The biaxial strain in the (001) plane at which BaTiO3 (P4mm) reaches a given band gap

For BaTiO3 (P4mm), which biaxial strain in the (001) plane gives a band gap of 3.36 eV, within 0.01 eV? Each run is an HSE06 calculation in Quantum ESPRESSO 7.5. The crystal structures were relaxed beforehand with a different method, PBEsol. The set of possible settings is fixed. It consists of -1.5, -0.75, 0, +0.75 and +1.5 %.

First run: 0 %, giving 3.33 eV. This is too low. One run does not show the direction. A second run at +1.5 % gives 3.26 eV. By a linear estimate the target lies near -0.64 %. The nearest setting available is -0.75 %. Result: 3.36 eV. The value 3.36 eV at -0.75 % is within tolerance. The search ends after three runs.

The table lists all runs described above, in the order they were made.

| strain (%) | band gap (eV) |
|---|---|
| 0 | 3.33 |
| 1.5 | 3.26 |
| -0.75 | 3.36 |